# Biaxial strain in the (0001) plane at which GaN (wurtzite) attains the wanted minimum direct gap

The biaxial strain in the (0001) plane at which the minimum direct gap of GaN (wurtzite) reaches 2.96 eV within 0.03 eV is sought. It is determined by G0W0@PBE calculations with VASP. The calculations were based on structures previously relaxed with PBEsol. Calculations can be carried out only at 0, +1, +2 and +3 %.

The first run, at +3 %, gives 2.62 eV.
The opening run at the outermost setting gave too low a value. The search was accordingly continued on the only side left, with +2 %, for which 2.80 eV was obtained.
The linear estimate based on the last two runs is +1.1 %. Taking the nearest available setting, +1 %, yields 2.97 eV.
This is within the tolerance, and the search ends.